The question was which of 16 crystals that contain lead had a maximum zone-centre phonon frequency without LO shift of 721.58 cm⁻¹, within 20.00 cm⁻¹. The maximum zone-centre phonon frequency without LO shift was calculated for one candidate at a time with PET-MAD-S 1.6 in UPET.

Earlier calculations had provided the volume per atom for every candidate. These values are given in the following table.

```json
[
  {"candidate": "Ca2AgPb", "structure": "Amm2", "volume per atom (Å³)": 28.925},
  {"candidate": "SnPbTeS", "structure": "C2/m", "volume per atom (Å³)": 29.643},
  {"candidate": "CaZrAg2Pb2", "structure": "P-62m", "volume per atom (Å³)": 23.677},
  {"candidate": "GePb4C", "structure": "Cm", "volume per atom (Å³)": 29.054},
  {"candidate": "Ru2Pb3", "structure": "P-4c2", "volume per atom (Å³)": 21.209},
  {"candidate": "YGe2Pb2", "structure": "P-3m1", "volume per atom (Å³)": 28.573},
  {"candidate": "CaPbF4", "structure": "P4/mmm", "volume per atom (Å³)": 15.423},
  {"candidate": "Li2SnPbI6", "structure": "P4/mmm", "volume per atom (Å³)": 48.766},
  {"candidate": "Pb5Te2Se2S", "structure": "Imm2", "volume per atom (Å³)": 31.269},
  {"candidate": "HfTiPb2O6", "structure": "Pmm2", "volume per atom (Å³)": 13.590},
  {"candidate": "BaPbCl2F2", "structure": "R-3m", "volume per atom (Å³)": 25.792},
  {"candidate": "SnPbO3", "structure": "Amm2", "volume per atom (Å³)": 13.850},
  {"candidate": "CsPbIF2", "structure": "Pmmm", "volume per atom (Å³)": 31.306},
  {"candidate": "GaPb2SbO6", "structure": "P4/mmm", "volume per atom (Å³)": 12.571},
  {"candidate": "Si3Ge5Pb2", "structure": "R3m", "volume per atom (Å³)": 25.369},
  {"candidate": "ZnSn2Pb3S6", "structure": "P4mm", "volume per atom (Å³)": 25.054}
]
```

Among crystals that contain lead, earlier results had shown that a larger volume per atom was mostly accompanied by a lower maximum zone-centre phonon frequency without LO shift. I used this to choose the next candidate.

For the first candidate, Pb5Te2Se2S, the calculation gave a maximum zone-centre phonon frequency without LO shift of 177.53 cm⁻¹. The result was too low. A candidate with a smaller volume per atom was therefore chosen, GaPb2SbO6 at 12.571 Å³, and it gave 718.76 cm⁻¹. The calculation for GaPb2SbO6 gave 718.76 cm⁻¹, which met the target of 721.58 cm⁻¹ after two runs.